Using CP2K with PBEsol, we search for the biaxial strain in the (11-20) plane at which ZnSnO3 (R3c) reaches a band gap of 0.586 eV, within 0.010 eV. Calculations are available only at the following settings: 0, +1, +2 and +3 %.

The search begins at 0 %, where the result is 0.761 eV. Since the first run already sat at one end of the range of settings and its value was too high, the remaining candidates all lie on one side of it. Of these, +1 % comes next, and it gives 0.670 eV. A straight line through the last two runs reaches the target at about +1.9 %. The nearest available setting is +2 %, which gives 0.579 eV. This is within the tolerance of the target, so the search ends here.